Tuning the lattice parameter c of H5C9SClO (P-1) through the pressure

We look for the pressure that brings the lattice parameter c of H5C9SClO (P-1) to 11.11 Å, with a tolerance of 0.02 Å. The calculations use PET-MAD-S 1.6+D3(BJ) as implemented in UPET 0.3.1. Runs can be carried out at 0, 0.5, 1 and 2 GPa but not in between or beyond these settings.

The search begins at 0 GPa, with a result of 11.27 Å.
So far the value is too high. Since pressure usually shortens the lattice parameters, the next run moves to the side that this points to, with 1 GPa, and gives 11.14 Å.
Going the right way, but not yet far enough, we take the next run at 2 GPa and obtain 11.06 Å.
Settings 1 GPa and 2 GPa are neighbours, and the target of 11.11 Å lies between their results. Both are outside the tolerance, so the search ends here without success. Of the two, 1 GPa is closer, at 11.14 Å. Joining the two results with a straight line suggests the target would be reached at about 1.38 GPa.